For WSiGe2O8 (Immm), the question was at which biaxial strain in the (001) plane its mean nearest-neighbour distance would equal 1.8149 Å, within 0.0030 Å. It was answered with PET-MAD-S 1.6 calculations run in UPET 0.3.1. Only -2.4, -1.2, 0, +1.2 and +2.4 % were available as settings for the runs.

The search began at 0 %, which gave 1.8457 Å. The value so far was too high. Since stretching a crystal usually moves its atoms apart, the next run used −2.4 %, which gave 1.8145 Å. Since this lay within the tolerance, the search was complete.